# Dependence of the Young's modulus of SiC (zinc blende) on share of C replaced by Ge, with a search for a set value

For SiC (zinc blende), the share of C replaced by Ge is sought at which the Young's modulus comes to 261 GPa, with a tolerance of 10 GPa. Each run uses PBEsol as implemented in VASP. The available runs are restricted to the settings 0, 25, 75 and 100 %.

Starting at 75 %, the calculation returns 160 GPa. As the value is too low and its dependence on the setting is not yet known, the next run is placed at 100 %. It gives 140 GPa. The last step led away from the target, so the search turns to the other side, at 25 %, which yields 262 GPa. This meets the target within the tolerance, and the search is concluded. From interpolation between the runs, exactly 261 GPa corresponds to a setting of about 25.5 %.

Listed in chronological order, the runs were as follows.

| share replaced (%) | Young's modulus (GPa) |
|---|---|
| 75 | 160 |
| 100 | 140 |
| 25 | 262 |